## Ga4TeSe3 (P3m1): setting the volume per atom by pressure

This section looks for the pressure that brings the volume per atom of Ga4TeSe3 (P3m1) to 24.019 Å³ within 0.100 Å³. Each run is a PBE+D3(BJ) calculation in GPAW. You can pick from 0, 1, 2, 3 and 4 GPa, and no other settings are possible for the runs.

The first run, at 4 GPa, gives 23.541 Å³. The result so far is too low. Since pressure lowers the volume per atom, the next run uses 2 GPa, which gives 24.503 Å³. A linear estimate from the last two runs points to about 3.0 GPa. We take 3 GPa, the closest available setting, and get 23.988 Å³. That is close enough to 24.019 Å³, and the search ends after three runs.